The question here is which of 14 crystals of space group I-4m2 has a bulk modulus of 47 GPa, within 7 GPa. The bulk modulus is calculated for one candidate at a time with LDA in VASP 6.6.1. For each candidate, the mean nearest-neighbour distance is already known from earlier calculations and is given in the following table.

| candidate | mean nearest-neighbour distance (Å) |
|---|---|
| GaIn2P3 | 2.4409 |
| Zn5TeS4 | 2.3386 |
| In3As2P | 2.5753 |
| TaSi2C3 | 1.9241 |
| Ga3Sb2As | 2.5424 |
| GaIn2As3 | 2.5319 |
| Cd3Te2Se | 2.7040 |
| ScTaSi2O8 | 1.6940 |
| YTaSi2O8 | 1.7118 |
| GaIn2Sb3 | 2.7201 |
| Al3AsP2 | 2.3765 |
| Hf2SiSnO8 | 1.8276 |
| Ga3AsP2 | 2.3571 |
| Al2InAs3 | 2.4753 |

Earlier results for crystals of space group I-4m2 show that those with a larger mean nearest-neighbour distance mostly have a lower bulk modulus. This guides the choice among the candidates.

First, GaIn2As3 is calculated, giving a bulk modulus of 64 GPa.

Since the value is too high, a crystal with a larger mean nearest-neighbour distance is chosen next. This is Ga3Sb2As, with 2.5424 Å, and it gives 60 GPa.

With the value too high, In3As2P follows, having a larger mean nearest-neighbour distance of 2.5753 Å. It gives 63 GPa.

Against the rule of thumb, In3As2P lands further from the target, which shows that mean nearest-neighbour distance alone does not decide the outcome. The search goes on. To bring the value down, the next candidate is Cd3Te2Se, whose mean nearest-neighbour distance is larger at 2.7040 Å. The result is 50 GPa.

Here the tolerance is met, and this crystal is the one that was looked for.